Crystals of space group Fm-3m: screening by effective electron mass

Which of 11 crystals of space group Fm-3m has an effective electron mass of 0.571 mₑ, within 0.010 mₑ? To answer this, the effective electron mass is computed for each candidate in turn, with PBEsol in GPAW. The table below lists the band gap of each candidate as obtained in earlier calculations.

```
candidate,band gap (eV)
Ag2SeBr6,0.7
BaSrTi2O6,1.8
Ba2BiAsO6,1.4
BaSrHf2O6,3.6
Cs2YAgCl6,3.7
BaSrZr2O6,3.2
K2LuCuI6,1.3
Mg2NbAlO6,1.7
Na6Te2ClO8F,2.9
Na3InF6,4.8
MgZnTl2H6,0.6
```

In selecting candidates, use was made of the observation that crystals of space group Fm-3m with a larger band gap mostly have a larger effective electron mass, according to earlier results.

The search begins with K2LuCuI6, which gives 0.224 mₑ. The value falls short of the target. The next candidate therefore has a larger band gap: Cs2YAgCl6, at 3.7 eV, which gives 0.370 mₑ. Since the result is too low, Na3InF6 is chosen next for its larger band gap of 4.8 eV. Its calculated value is 0.566 mₑ. Its value lies within the tolerance, and it is thus the crystal sought.